The aim of this series of runs is to find the number of layers at which the minimum direct gap of GaInS2 (R3m) reaches 1.6 eV, within 0.1 eV. Each run is an r2SCAN+D4 calculation in VASP. Structural relaxation was done in a separate, earlier step with PBE+D3(BJ), and the values here were computed on the resulting structures. Because runs are possible only at 1, 2, 3 and 4 layers, any setting outside this list lies beyond what the data set can address.

A first calculation at 4 layers returns 1.2 eV. The search began at one end of the settings, where the result turned out too low. Only one direction was left open after that, and the following run, at 3 layers, gave 1.6 eV. The target is reached at 3 layers, with 1.6 eV. This took two runs in all.